**Setting the density of TiAs (NiAs type) by adjusting the biaxial strain in the (0001) plane**

This page records a search for the biaxial strain in the (0001) plane at which the density of TiAs (NiAs type) comes to 5.585 g/cm³, with a tolerance of 0.009 g/cm³. All runs use PBE in SIESTA 5.4.2. We can run calculations at -0.8, 0, +0.8 and +1.6 % and at no other settings.

We start at +0.8 %, which gives 5.602 g/cm³. As stretching a crystal usually lowers its density, and the result so far is too high, +1.6 % is tried next. It yields 5.557 g/cm³. No setting meets the tolerance. The target of 5.585 g/cm³ lies between the results for +0.8 % and +1.6 %, which are neighbours among the available settings, but neither is close enough. The nearer of the two is +0.8 %, at 5.602 g/cm³. A straight line between the two results reaches the target at about +1.10 %.